At which pressure does Zr3HfO8 (P4/mmm) reach a lattice parameter c of 10.153 Å, within 0.004 Å? We answer this with r2SCAN calculations in the unnamed code. Runs can only be done at 0, 1.5, 3, 4.5 and 6 GPa.

At 0 GPa, the first result is 10.164 Å. It is known that pressure usually shortens the lattice parameters. As the current value is too high, the search moves to 3 GPa and obtains 10.125 Å. A straight line through the last two runs reaches the target at about 0.8 GPa. The nearest available setting is 1.5 GPa, which gives 10.144 Å. Closest to 10.153 Å is 1.5 GPa, with 10.144 Å, but it still lies outside the tolerance, as does its neighbour in the pair 0 GPa and 1.5 GPa. The target lies between their results. Drawing a straight line between them, it would be met at about 0.8 GPa.